This section determines the pressure for which Fe2Co2N (P4/mmm) has a volume per atom of 9.65 Å³, with a tolerance of 0.03 Å³. The calculations were done with SevenNet 0.13.0 at the SevenNet-l3i5 level. Permitted settings for the runs: 0, 2.5, 5, 7.5 and 10 GPa.

A first calculation at 0 GPa yields 10.32 Å³. So far the value is too high. It is known that pressure lowers the volume per atom. The next setting is therefore 5 GPa, which gives 9.77 Å³. The last step went in the right direction but not far enough, so the next run is at 7.5 GPa. It gives 9.70 Å³. A straight line through the last two points meets the target at about 9.3 GPa, so the next run is at 10 GPa, the nearest available setting. It gives 9.63 Å³. The deviation from the target is within the tolerance, which ends the search.